The task is to find, among 14 crystals that contain selenium, one with an effective hole mass of 0.486 mₑ, within 0.020 mₑ. Candidates are calculated one by one with GLLB-SC in GPAW 26.7.0. The geometries come from an earlier relaxation with PBEsol.

Below is the minimum direct gap for each candidate, taken from earlier calculations.

```
candidate            minimum direct gap (eV)
MgCdSe2 (P3m1)                           2.7
SiSnSe2S2 (C2)                           3.0
Zn3CdSe3S (R3m)                          2.2
ZnHgSeS (P3m1)                           1.0
Hf3SnSe8 (P-4)                           2.7
MgPbSeS (R3m)                            2.1
Mg3Te2Se (I-4m2)                         4.2
ZnSe (zinc blende)                       2.4
MgPbSe2 (R-3m)                           1.8
Tl2SnSe3 (P-1)                           1.5
ZnPbSe2 (P3m1)                           2.1
Zn2Cd2Te2SeS (P3m1)                      1.4
MgCdHgSe3 (P3m1)                         1.0
Cd5Te4Se (I-4)                           1.4
```

For crystals that contain selenium, a larger minimum direct gap mostly goes with a larger effective hole mass. We use this to pick the next candidate.

First candidate: Zn2Cd2Te2SeS, giving 0.266 mₑ. Since the result is too low, the next candidate has a larger minimum direct gap. This is MgPbSeS, with 2.1 eV. Its result: 0.346 mₑ. From the last two results, a straight line gives a minimum direct gap of about 3.3 eV. The candidate SiSnSe2S2, at 3.0 eV, is nearest. It gives 0.728 mₑ. By a linear estimate the target lies at a minimum direct gap near 2.4 eV. Among those left, ZnSe is closest (2.4 eV). Its result: 0.273 mₑ. Too low. Next comes a crystal with a larger minimum direct gap, MgCdSe2 (2.7 eV). Result: 0.467 mₑ. This crystal matches the target 0.486 mₑ. The search stops after five runs.